# Band gap across crystals that contain silicon: finding a match to the target

Here 14 crystals that contain silicon are screened for a band gap of 4.546 eV, with a tolerance of 0.200 eV, by calculating one candidate after the other with LDA in GPAW. The crystal structures were relaxed beforehand with PBEsol.

The mean atomic mass is already known for every candidate and is listed below.

```
candidate   structure  mean atomic mass (u)
TaSi2          P6_222                    79
HfTiW2Si4          Pm                    88
Si3PbO8            C2                    35
Si6GeSn2C7       P3m1                    35
Hf3Si3N8          P-6                    52
Si3N4            P31c                    20
SiGeS4            I-4                    38
TiNi2PtSi4         Pm                    59
SnSiO4           P2_1                    35
Mg2SiGeO6          Cm                    25
Ta2NbSi6         C222                    69
BaLaSi4          P2/m                    65
SiGeO4             Pc                    27
RuSi            P2_13                    65
```

Earlier results for crystals that contain silicon show that those with a higher mean atomic mass mostly have a smaller band gap, which helps guide the choice of the next candidate.

The search begins with BaLaSi4, for which the band gap is 0.000 eV. The result is too low, so a crystal whose mean atomic mass is lower comes next. That is Mg2SiGeO6 (25 u), which gives 0.510 eV. As the result lies below the target, the search continues with Si3N4, where the mean atomic mass is lower at 20 u, and obtains 4.582 eV. This crystal fits the requirement, so no further candidates need to be checked.